## Choice of the thickness of a hydrogen-capped film with (0001) faces for a prescribed band gap of C (P6_3/mmc)

Objective: the thickness of a hydrogen-capped film with (0001) faces at which C (P6_3/mmc) has a band gap of 7.2 eV, to within 0.1 eV. Method: SCC-DFTB+LJ as implemented in DFTB+. Calculations are available only at the following settings: 6.2, 8.3, 10.4 and 12.5 Å.

An initial run at 12.5 Å gives 7.0 eV.

With the first result, obtained at the end of the range, lying below the target, the remaining candidates all lie on one side. 8.3 Å follows and yields 7.4 eV.

The target lies between the results at 8.3 Å and 12.5 Å. The intermediate setting 10.4 Å gives 7.2 eV.

With this result inside the tolerance, the search concludes after three runs.